# Minimum optical phonon frequency of H3SeC4 (P2_1/c) as a function of pressure

The minimum optical phonon frequency of H3SeC4 (P2_1/c) was to be brought to 28.36 cm⁻¹, within 2.00 cm⁻¹, by choice of the pressure. The runs used PET-OMat-S+D3(BJ) in UPET 0.3.1. Runs were possible only at the following settings: 0, 1.5, 3 and 6 GPa.

At 3 GPa, the first run gave 43.68 cm⁻¹.
The value was too high. With only one run, the direction was unknown, so a second run followed at 1.5 GPa, giving 42.37 cm⁻¹.
The right way, but not far enough: a run at 0 GPa, further along, gave 29.34 cm⁻¹.
The result fell within the tolerance, and no further runs were needed.